Which of 9 crystals of space group Pm that contain selenium comes to a volume per atom of 24.212 Å³, within 0.200 Å³, was determined through successive PBE+D3(BJ) calculations in VASP, one candidate per run.

The following table lists the candidates with their previously known mean atomic masses.

```
candidate      mean atomic mass (u)
Zr3HfSe6S2                       83
TiWMo2Se8                        88
NbWMo2Se5S3                      80
GaAgSeS                          72
GaGeSnSb3Se8                     90
W2Sn2SeS7                        76
NbW3Te2Se6                      114
TiReSe2S2                        76
Bi4Sb4TeSe6S5                   104
```

Among crystals of space group Pm that contain selenium, a higher mean atomic mass has in earlier results mostly gone with a larger volume per atom, which served as a guide in choosing the next candidate. Starting with W2Sn2SeS7, the calculation gives a volume per atom of 20.371 Å³. The result lies below the target, and the search moves to a higher mean atomic mass. For GaGeSnSb3Se8 (90 u) the calculation yields 24.126 Å³. This crystal is therefore the one that was sought, and the search ended there.